Question for this entry: at which biaxial strain in the (0001) plane does the band gap of Li2TaAsO6 (R3) come to 2.66 eV (within 0.01 eV)? I answer it with PBE runs in the unnamed code. Runs are possible at -1.2, 0, +1.2 and +2.4 % and at no other setting.

Run 1 at 0 %: 2.72 eV.

Above target. One run is not enough to choose a direction, so next is +2.4 %, giving 2.58 eV.

Drawing a straight line through the last two points puts the target near +1.0 %. At +1.2 %, the nearest available, the result is 2.66 eV.

This is within tolerance, so the search ends after three runs.